To find which of 11 crystals that contain potassium has a shear modulus of 46.5 GPa within 2.0 GPa, I calculated the candidates one by one using VASP at the PBEsol level.

I list below the formation energy of the candidates, as known from earlier calculations.

| candidate | structure | formation energy (eV/atom) |
|---|---|---|
| KCdSb | P4/nmm | −0.390 |
| K7NaSe4 | P-43m | −1.064 |
| KAlC2O6 | R-3 | −2.037 |
| KLi3I4 | Pm-3m | −1.338 |
| KTeCN | Pbcm | −0.137 |
| K2MgF4 | I4/mmm | −3.156 |
| K3P | P6_3/mmc | −0.222 |
| K2Li2TeS | Imma | −1.136 |
| K4Mg4Sb3P | I4mm | −0.594 |
| RbKMg2F6 | Fm-3m | −3.305 |
| K2TaBiO6 | Fm-3m | −1.966 |

For crystals that contain potassium, earlier results indicate that the shear modulus is mostly lower where the formation energy is higher. I chose the candidates accordingly. A first calculation for KAlC2O6 gave 37.8 GPa. As the result was below the target, the next candidate needed a lower formation energy. K2MgF4, with −3.156 eV/atom, gave 27.9 GPa. With K2MgF4, the value moved away from the target instead of toward it, so the formation energy cannot be the only factor. As the result was below the target, the next candidate needed a lower formation energy. RbKMg2F6, with −3.305 eV/atom, gave 47.3 GPa. That places the crystal within the tolerance, and the search among the candidates ended there.